## Crystals of four elements: a search by band gap

We search 12 crystals of four elements for one with a band gap of 2.93 eV, allowing 0.20 eV either way. Each candidate is calculated on its own, with LDA in the unnamed code.

Before we start, the table shows the known mean atomic mass of every candidate.

| candidate | mean atomic mass (u) |
|---|---|
| Ba2CuO2Br (R-3m) | 75 |
| Cs2NaAlF6 (R-3m) | 43 |
| LiZnPS4 (I-4) | 33 |
| YNi2B2C (I4/mmm) | 40 |
| SrLiAl3N4 (P-1) | 26 |
| Sr2TaNO3 (Immm) | 60 |
| BaScO2F (P4/mmm) | 47 |
| H6C2SO (P2_1/c) | 8 |
| ScAlMgO4 (R3m) | 23 |
| LaZnSbO (P4/nmm) | 86 |
| Cs2AgBiBr6 (Fm-3m) | 106 |
| SrTaNO2 (Pm) | 63 |

Earlier results tell us something useful about crystals of four elements: when the mean atomic mass is higher, the band gap is mostly smaller. This guides which candidate we pick. The first candidate is Ba2CuO2Br, which gives 2.19 eV. To bring the value up, we go to a crystal with a lower mean atomic mass: SrTaNO2, at 63 u. This gives 0.86 eV. The result for SrTaNO2 moved away from the target, against the rule of thumb. So the mean atomic mass does not decide everything here, and we carry on with the search. We are below the target, which points to a lower mean atomic mass. The next candidate is LiZnPS4, with a mean atomic mass of 33 u, and it gives 2.56 eV. Following a straight line through the two latest results, we want a mean atomic mass near 26 u. SrLiAl3N4, with 26 u, is the closest one left. It gives 2.84 eV. This crystal meets the target of 2.93 eV, so no more candidates need to be checked. In total the search took four runs.